Using SIESTA 5.4.2 with PBE, we screen 10 films with (100) faces that contain palladium one by one for a net spin moment per atom of 1.7 μB within 0.1 μB. All crystal structures had been relaxed with PBEsol prior to these calculations.

Previously calculated densities of states near the Fermi level of the candidates are given below.

| candidate | crystal structure | film | DOS within 0.2 eV of the Fermi level (states/eV per atom) |
|---|---|---|---|
| FeNi2Pd2Pt(100) | C2 | 4.3 Å | 1.12 |
| Mn2Ni3Pd(100) | – | 8 Å, Mn at the surface | 0.86 |
| Ni3Pd2(100) | – | 7 Å, Pd at the surface | 1.64 |
| Ni3AuPd(100) | – | 7 Å, Au at the surface | 1.63 |
| Co3Pd(100) | Imm2 | 7.7 Å | 1.05 |
| InNi3Pd(100) | – | 7 Å, In at the surface | 1.37 |
| Co2Ni3Pd(100) | – | 8 Å, Co at the surface | 1.30 |
| Ni3PdPt2(100) | – | 8 Å, Pt at the surface | 1.46 |
| Ni3PdPt(100) | – | 7 Å, Pt at the surface | 1.69 |
| Ni5Pd(100) | C2/m | 15.1 Å | 1.70 |

For films with (100) faces that contain palladium, earlier results link a higher density of states near the Fermi level mostly to a smaller net spin moment per atom. This guides the selection.

FeNi2Pd2Pt(100) is tried first, with a net spin moment per atom of 0.9 μB.

To raise the result, the next candidate has a lower density of states near the Fermi level: Mn2Ni3Pd(100) at 0.86 states/eV per atom, yielding 1.7 μB.

This crystal is the one sought, and the search ends.